The aim is to find, among 13 crystals that contain nickel, a crystal whose formation energy comes to -2.650 eV/atom within 0.030 eV/atom. The formation energy of one candidate at a time is calculated with PBEsol in GPAW 26.7.0. The table below shows the mean nearest-neighbour distance of every candidate, as known from earlier calculations.

| candidate | mean nearest-neighbour distance (Å) |
|---|---|
| CoNiTe2 (R-3m) | 2.5796 |
| AlNiRh (P3m1) | 2.4705 |
| InNiPd (P4/nmm) | 2.6489 |
| Al3NiCuIr (P4mm) | 2.5306 |
| ZrNiSi2 (Pmn2_1) | 2.4451 |
| NiTe (P6_3/mmc) | 2.5751 |
| Co4Ni5Mo3 (P4/mmm) | 2.5016 |
| Al8NiAgIr2 (C222) | 2.5360 |
| In2Ni2Ag (P3m1) | 2.5602 |
| CoNiSi2Ge2 (P4/mmm) | 2.3609 |
| Al4Co3Ni (R3) | 2.3750 |
| NiPtMo2Si4 (Pm) | 2.3314 |
| La2VNiO6 (P4/mmm) | 2.0553 |

For crystals that contain nickel, earlier results show that the mean nearest-neighbour distance and the formation energy mostly rise together, with a larger mean nearest-neighbour distance usually meaning a higher formation energy. This pattern guided which candidates were tried.

1. The first candidate is In2Ni2Ag, which gives -0.088 eV/atom.
2. To bring the value down, the search turns to La2VNiO6, which has a smaller mean nearest-neighbour distance of 2.0553 Å. Its result is -2.634 eV/atom.

This crystal is therefore the one the search was looking for, found after two runs.